**Minimum direct gap as a selection criterion within films with (010) faces that contain sulfur**

This section describes a search among 12 films with (010) faces that contain sulfur for a minimum direct gap of 1.73 eV, within a tolerance of 0.06 eV. Each candidate was calculated in turn with PBEsol as implemented in VASP. The table below gives the mean nearest-neighbour distance for each candidate, as obtained in earlier calculations.

| candidate | crystal structure | film | mean nearest-neighbour distance (Å) |
|---|---|---|---|
| Sc2S3(010) | C2/m | 21.9 Å | 2.511 |
| ZnCd2SeS2(010) | Imm2 | 6.1 Å | 2.392 |
| PbSO3(010) | P2_1/m | 8.0 Å | 1.734 |
| CuAgS(010) | Pnma | 7.9 Å | 2.259 |
| Zn2SeS(010) | Pmc2_1 | 20.2 Å | 2.343 |
| Zn4SeS3(010) | Cm | 9.6 Å | 2.296 |
| Al3GaS6(010) | Cm | 5.4 Å | 2.228 |
| MgZn3SeS3(010) | Cm | 9.7 Å | 2.317 |
| Sb4Te3S3(010) | Cm | 8.2 Å | 2.572 |
| Hg2SeS(010) | Cm | 8.5 Å | 2.520 |
| SrSnS3(010) | Pnma | 5.8 Å | 2.523 |
| AlGaS3(010) | Cc | 9.6 Å | 2.229 |

Among films with (010) faces that contain sulfur, a larger mean nearest-neighbour distance mostly goes with a smaller minimum direct gap, according to earlier results. This guides which candidate to try next.

For the first candidate, PbSO3(010), the calculation yields a minimum direct gap of 2.61 eV. This is too high, so the next candidate should have a larger mean nearest-neighbour distance. We chose Al3GaS6(010), with a mean nearest-neighbour distance of 2.228 Å, which gives 1.73 eV. The search is complete: this is the crystal being looked for.